We search for the strain along [0001] under uniaxial stress at which the density of states near the Fermi level of TiWN (P3m1) reaches 0.40 states/eV per atom within 0.01 states/eV per atom, computing each run with revPBE in FLEUR MaX-R8.1. A relaxation with PBE precedes these calculations and fixes the structures. Runs are possible only at -3, -1.5, 0, +1.5 and +3 %, and the search therefore stays within this set.

We begin with a run at 0 %. It gives 0.43 states/eV per atom.

The result exceeds the target. We test -1.5 % to learn which way the value moves and get 0.40 states/eV per atom. The target is met at -1.5 %, with 0.40 states/eV per atom. In total we use two runs.